Calculations at the PBEsol level in VASP 6.6.1 are used here to find at which strain along [0001] under uniaxial stress the uniaxial stress of PbTe (NiAs type) equals 0.49 GPa, within 0.09 GPa. For now, the runs are limited to the settings -2, -1, +1 and +2 %.

A first run at +2 % comes out at 0.91 GPa.

At present the value is too high. Physics tells us that more stretching needs more tensile stress, so +1 % comes next. Its result is 0.44 GPa. Here the result falls within the tolerance around the target 0.49 GPa, and the search ends.